Our goal is a crystal with a volume per atom of 16.422 Å³, within 0.800 Å³, chosen from 11 crystals that contain cadmium. The calculations use PBEsol in VASP, and we run them for one candidate at a time. We already know the mean atomic mass of every candidate. It is shown in the table below.

```
candidate           mean atomic mass (u)
Sr5CdO6 (Pmmm)                        54
Cd4SeS3 (Pmm2)                        78
ZnCdHg2Te4 (P-42m)                   136
ZnCd2Hg2Te5 (R3m)                    133
MgZnCd2Se4 (R3m)                      79
Mg2Cd4Se3S3 (P3m1)                    69
Mg2Zn3CdO6 (Cm)                       38
MgCdSi4Sn2O12 (C2)                    34
BaCdFeH6 (F-43m)                      35
Mg3Cd5O8 (Pm)                         48
Cd5Te4Se (I4/mmm)                    115
```

Among crystals that contain cadmium, a higher mean atomic mass mostly goes together with a larger volume per atom, as earlier results show. This gives us a useful hint for choosing the next candidate. First we take MgZnCd2Se4, for which the volume per atom is 26.242 Å³. The result is above the target. Moving to a lower mean atomic mass leads to MgCdSi4Sn2O12, whose mean atomic mass is 34 u. The calculation gives 12.281 Å³. From a straight line through the two most recent results, we aim for a mean atomic mass of about 47 u. The nearest candidate left is Mg3Cd5O8, at 48 u, and the calculation gives 14.494 Å³. The last two results define a straight line, and that line meets the target at a mean atomic mass of about 60 u. Of the remaining candidates, Sr5CdO6, with 54 u, is the best match. It gives 16.210 Å³. This matches the target of 16.422 Å³, so this crystal is the one we were looking for. The search took four runs.